The question for WMo3S8 (Imm2) is at which biaxial strain in the (010) plane its effective hole mass reaches 0.669 mₑ, within 0.004 mₑ. We answer it with PBE+D3(BJ) calculations in VASP. The settings available for runs are -1, -0.5, 0, +0.5 and +1 %, and only those.

Our first run is at 0 %. It comes out at 0.692 mₑ. That is too high, and one run does not show which way to move, so the second run goes at +0.5 %. It gives 0.668 mₑ. Close enough to the target of 0.669 mₑ, so we are done after two runs. Interpolated between runs, the setting for exactly 0.669 mₑ comes to about +0.479 %.